Solution sheet: band gap of crystals that contain scandium

Among 11 crystals that contain scandium, which one has a band gap of 1.892 eV, within 0.070 eV? Calculations with PBEsol in the unnamed code check one candidate at a time. We already have the mean nearest-neighbour distance of each candidate from earlier calculations. They are listed below.

| candidate | structure | mean nearest-neighbour distance (Å) |
|---|---|---|
| ScAl2GaO6 | P-3m1 | 1.9019 |
| ScInN2 | Fd-3m | 2.2610 |
| Sc3InB | Pm-3m | 2.5100 |
| ScN | rock salt | 2.2331 |
| Sc3AlN4 | C2/m | 2.1568 |
| LiSc | P4mm | 2.9980 |
| Sc2AlN3 | C2/c | 2.1239 |
| YSc3Al4In4N12 | P3m1 | 2.1708 |
| ScAuO2 | P6_3/mmc | 2.0476 |
| ScIn4SbAs5N | P3m1 | 2.5223 |
| Sc3GaIn2N6 | P3m1 | 2.0682 |

The rule for crystals that contain scandium is simple. A larger mean nearest-neighbour distance mostly comes with a smaller band gap. So mean nearest-neighbour distance guides the search.

We begin with Sc3InB and get 0.000 eV.

The value is too low. A smaller mean nearest-neighbour distance should help, so we try ScAuO2 (2.0476 Å). It gives 1.874 eV.

This crystal matches the target. The search ends.